This section determines the share of Y replaced by Ti at which YN (rock salt) has a transverse speed of sound of 4.63 km/s, to within 0.06 km/s, using PBEsol calculations in VASP. Only a fixed set of settings could be run, namely 0, 25, 50, 75 and 100 %.

The first run, at 50 %, gave 5.18 km/s.

Too high a value and no indication of direction led to a second run, at 100 %, which yielded 5.83 km/s.

The last two runs, joined by a straight line, point to about 8 %. I therefore calculated at 0 % and obtained 4.64 km/s.

This is within the tolerance, so the search ended there after three runs.